### Finding the biaxial strain in the (0001) plane that gives CrNiAs (P-62m) a target mean nearest-neighbour distance

At which biaxial strain in the (0001) plane does the mean nearest-neighbour distance of CrNiAs (P-62m) reach 2.3587 Å, within 0.0020 Å? Calculations with PBEsol in VASP answer this. Calculations are available only at the following settings: -3.6, -2.4, -1.2 and 0 %.

The search begins at 0 %, with a result of 2.3753 Å. The value so far is too high. Since stretching a crystal usually moves its atoms apart, the next run moves to -2.4 %, which gives 2.3434 Å. The last two runs, joined by a straight line, point to about -1.2 %. The run at -1.2 %, the nearest setting, gives 2.3598 Å. Here the result meets the tolerance, and the search ends.